Here the task is to pick, out of 10 crystals that contain zinc, one whose band gap is 1.1 eV, within 0.1 eV. Each candidate is run separately with LDA in VASP 6.6.1.

Here is the mean nearest-neighbour distance for each candidate, taken from earlier calculations:

| candidate | mean nearest-neighbour distance (Å) |
|---|---|
| TiZn3 (Cu3Au type) | 2.695 |
| ZnSiSbAs (I2_12_12_1) | 2.447 |
| ZnAg3 (R-3m) | 2.722 |
| Zn5TeSe4 (R3m) | 2.429 |
| ZnSn2SeS2 (Cm) | 2.428 |
| Zn4SeS3 (P3m1) | 2.308 |
| MnZnTe2 (Pnnm) | 2.694 |
| MgZn4CdSe6 (P3m1) | 2.450 |
| ZnNi (CsCl type) | 2.436 |
| Zn3CdSe3S (R3m) | 2.383 |

To pick the next candidate, it helps that earlier results for crystals that contain zinc show the band gap mostly falling as the mean nearest-neighbour distance rises: a larger mean nearest-neighbour distance tends to mean a smaller band gap.

A first run on ZnSiSbAs yields 0.3 eV. Since the result is below the target, I picked Zn4SeS3, with a smaller mean nearest-neighbour distance of 2.308 Å, and got 1.6 eV. From a linear estimate, the target should be near a mean nearest-neighbour distance of 2.361 Å. Among the remaining crystals, Zn3CdSe3S (2.383 Å) is closest and gives 1.1 eV. This crystal matches 1.1 eV within tolerance, which ends the search.